## Adjusting the biaxial strain in its plane to set the effective electron mass of HfSn2S6 (single layer)

For HfSn2S6 (single layer), we searched for the biaxial strain in its plane yielding an effective electron mass of 0.568 mₑ within 0.020 mₑ, with each run calculated at the PBEsol level in Quantum ESPRESSO 7.5. Runs can be carried out only at 0, +1.2, +2.4 and +4.8 %, with no intermediate settings.

We began at +4.8 %, which yields 1.163 mₑ. With the first run placed at one end of the range of settings and its result too high, all remaining candidates lie on a single side. Among them, +1.2 % comes next, and it gives 0.608 mₑ. This moves toward the target without reaching it, and the next run, further on at 0 %, yields 0.561 mₑ. The result lies close enough to 0.568 mₑ to fall within the tolerance, and no further runs are needed. Interpolated between the runs, the setting giving precisely 0.568 mₑ lies at about +0.18 %.